The aim is to find the share of Ga replaced by In that brings the band gap of AlGa3O6 (R3) to 4.1 eV, to within 0.1 eV. Each run is a calculation with mBJ in VASP 6.6.1. The crystal structures had been relaxed with PBEsol before these calculations. Calculations are available only at 0, 33.3, 66.7 and 100 %.

The first run, at 33.3 %, gives 4.6 eV. The value is too high, and a single run does not tell which direction to take, so a second run follows at 100 %, giving 3.6 eV. A straight line through the last two runs reaches the target at about 67 %. The nearest available setting is 66.7 %, which gives 4.1 eV. This meets the target of 4.1 eV within the tolerance, which ends the search.